# Reaching a target lattice parameter b in H11C19 (P2_1/c) by varying the pressure

We want the pressure at which H11C19 (P2_1/c) has a lattice parameter b of 5.681 Å. A deviation of up to 0.009 Å is acceptable. The calculations use r2SCAN+D3(BJ) in the unnamed plane-wave code. Only the settings 0, 0.5, 1 and 2 GPa are open to us.

The first run, at 0 GPa, gives 5.857 Å.

At this point the value is too high. A known fact helps here: pressure usually shortens the lattice parameters. It points the search toward 1 GPa. The value for 1 GPa is 5.747 Å.

The last two runs define a straight line. That line hits the target at roughly 1.60 GPa. The run at 2 GPa, the nearest setting, gives 5.681 Å.

That result is close enough to the target of 5.681 Å. The search stops here.